Which of the sheets that contain sulfur has the wanted ionisation energy

Which of 9 sheets that contain sulfur has an ionisation energy of 6.463 eV, within 0.030 eV? The ionisation energy is calculated for one candidate at a time, with HSE06+D3(BJ) in VASP 6.6.1. Before these calculations, the structures had been relaxed with PBE+D3(BJ).

For each candidate, earlier calculations provide the band gap. These values are given in the table.

| candidate | form | band gap (eV) |
|---|---|---|
| Bi2Se2S | parallel, Se over Bi | 1.080 |
| GaS | turned 180°, S over a hollow | 2.854 |
| Sb4Se3S3 | 2 layers | 1.480 |
| SnSeS | single layer | 1.653 |
| Bi2S3 | parallel, S over a deeper S | 1.299 |
| InS | 2 layers | 2.270 |
| BiSbS3 | 2 layers | 1.068 |
| SnS2 | 4 layers | 2.071 |
| Al2SeS | single layer | 2.873 |

For sheets that contain sulfur, earlier results link the band gap and the ionisation energy. A larger band gap mostly means a higher ionisation energy. The choice of candidates follows this rule. First, SnSeS is calculated. The result is 6.678 eV. The value exceeds the target. Bi2S3, whose band gap is smaller at 1.299 eV, is calculated next. It gives 6.463 eV. This matches the target of 6.463 eV. The search stops with this crystal.